I go through 11 crystals that contain gallium one by one, calculating the formation energy with MACE-MPA-0 in MACE, until one is within 0.0700 eV/atom of -1.1255 eV/atom.

I collect the volume per atom of each candidate from earlier calculations in the table below.

\begin{tabular}{lrr}
\hline
candidate & structure & volume per atom (Å³) \\
\hline
GaB5Sb3As3 & Cm & 17.5 \\
Ti6AlGaC2 & P4/mmm & 14.2 \\
SrZrGa2Ag2 & Imm2 & 21.9 \\
AlGa2BSb4 & Pm & 26.8 \\
AlGa2InSb4 & Pmm2 & 31.3 \\
LiGa2Ir & Heusler & 14.0 \\
Al3Ga4As7 & Cm & 23.5 \\
AlGaAg2O4 & P-3m1 & 12.0 \\
CaAl2Ga2 & Imm2 & 20.3 \\
Y3AlGaN5 & Cm & 12.9 \\
LaGa2BiO6 & R32 & 12.2 \\
\hline
\end{tabular}

I go by a trend from earlier results for crystals that contain gallium: the ones with a larger volume per atom mostly also have a higher formation energy.

First candidate: AlGa2BSb4. Its formation energy comes out as 0.0511 eV/atom.

Since the value is too high, I pick GaB5Sb3As3, whose volume per atom is smaller at 17.5 Å³. Result: 0.2591 eV/atom.

The result for GaB5Sb3As3 moved away from the target, against the rule of thumb, so volume per atom is not all that counts. I carry on. Since the value is too high, I pick AlGaAg2O4, whose volume per atom is smaller at 12.0 Å³. Result: -1.7275 eV/atom.

The linear estimate from the last two results is a volume per atom of roughly 13.7 Å³. The closest remaining candidate is LiGa2Ir, at 14.0 Å³. Result: -0.5112 eV/atom.

Drawing a straight line through the last two points, I expect the target near a volume per atom of 13.0 Å³. I take Y3AlGaN5 (12.9 Å³) and get -1.1482 eV/atom.

It matches -1.1255 eV/atom within the tolerance, so this is the crystal I wanted.